**Finding the biaxial strain in the (010) plane that gives Na2CO3 (C2/m) a target band gap**

We look for the biaxial strain in the (010) plane at which Na2CO3 (C2/m) has a band gap of 4.720 eV, within 0.010 eV, and run r2SCAN calculations in GPAW to find it. Runs exist only at the following settings: -1, 0, +1 and +2 %.

A first run at 0 % returns 4.909 eV. That is too high, and one run does not show which way to go, so a second run follows at +2 %. It gives 4.720 eV. The result is close enough to the target, and no further run is needed.